# Crystals of space group P4/mmm: a search by longitudinal speed of sound

Among 11 crystals of space group P4/mmm, we want one whose longitudinal speed of sound comes to 2.61 km/s, within 0.20 km/s. The calculations use PBEsol in VASP, one candidate at a time. Earlier calculations give us the mean nearest-neighbour distance of every candidate, listed here:

| candidate | mean nearest-neighbour distance (Å) |
|---|---|
| RbLiI2 | 3.4083 |
| Al3Cu2Ru | 2.5553 |
| K2IF | 3.2562 |
| V2CrFe | 2.4637 |
| TaNbW2 | 2.7776 |
| MnSn2 | 2.7642 |
| NaSn | 3.1854 |
| HfZn2Ga | 2.7839 |
| ZrMoC2 | 2.2301 |
| FeRu | 2.5389 |
| MgTaPt2 | 2.7818 |

To choose well, we use what earlier results show for crystals of space group P4/mmm, namely that a larger mean nearest-neighbour distance mostly comes with a lower longitudinal speed of sound.

The first candidate is ZrMoC2, which gives 8.35 km/s. We are above the target, which points to a larger mean nearest-neighbour distance. The next candidate is K2IF, with a mean nearest-neighbour distance of 3.2562 Å, and it gives 3.10 km/s. The linear estimate from the last two results is a mean nearest-neighbour distance of about 3.3520 Å. Among those left, RbLiI2 is nearest at 3.4083 Å, and its result is 2.53 km/s. This crystal matches the target of 2.61 km/s, so we are done after three runs.